The goal is a lattice parameter b of 3.5230 Å for CoNiAs2 (Pmma), within 0.0090 Å. We vary the share of As replaced by P and calculate with PBEsol in VASP 6.6.1. Calculations are available only at 0, 25, 50, 75 and 100 %.

The search begins at 100 %, with a result of 3.3834 Å. The search began at an end of the available settings. That result falls short of the target. The next candidate is 75 %, on the only side left. It yields 3.4283 Å. The last two runs suggest, by a straight line, about 22 %. The closest setting we can use is 25 %. It yields 3.5185 Å. The result lies within the tolerance. The search ends after three runs.